**Which of the crystals that contain indium has the wanted effective electron mass**

Target: an effective electron mass of 0.10 mₑ, within 0.01 mₑ. Candidates: 10 crystals that contain indium. Each is calculated in turn with PBEsol, using FLEUR. The band gap of each candidate is known from earlier calculations and listed below.

```
candidate  structure  band gap (eV)
Y2In3N5         R-3m           1.18
YInN2           C2/m           0.56
AlInO3           R3m           2.15
Lu2InSbO6         R3           2.21
AlInO3          R-3c           2.10
GaInN2          R-3m           0.52
AlInAsP         Pmm2           1.04
Rb2InAgF6      Fm-3m           1.56
GaInP2         P-4m2           0.91
Al3InN4         P3m1           1.41
```

The choice uses a trend from earlier results for crystals that contain indium: where the band gap is larger, the effective electron mass is mostly larger.

Y2In3N5 is calculated first and gives 0.15 mₑ.

To lower the result, the next crystal has a smaller band gap: AlInAsP, 1.04 eV, giving 0.10 mₑ.

That is the crystal we were looking for, found after two runs.